Task: find the biaxial strain in the (001) plane at which Pd8Mo (I4/mmm) has a strain normal to the plane of 1.889 %, give or take 0.200 %. Each run uses PBEsol in the unnamed plane-wave code. Only a fixed set of settings is allowed: -1.5, -0.75, +0.75 and +1.5 %.

The first run is at +0.75 %. It gives -0.975 %. The result so far is too low. Physics gives a guide here: a crystal that is stretched in a plane usually gets thinner across it. Following it, we choose -1.5 % and obtain 1.971 %. That lies within the tolerance. The search is complete after two runs. If the runs are interpolated, exactly 1.889 % falls at about -1.437 %.